We want to find the biaxial strain in the (11-20) plane at which the effective electron mass of AlB3N4 (P3m1) reaches 0.77 mₑ, within 0.01 mₑ. We answer this with calculations using PBE in GPAW. The runs are limited to -2, -1, 0, +1 and +2 %.

At +2 %, the first run gives 0.81 mₑ. The search started at one end of the range, and the result was too high. That leaves only the settings on one side. I chose +1 % for the next run. The result was 0.77 mₑ. So the target of 0.77 mₑ is met within the tolerance. It took two runs.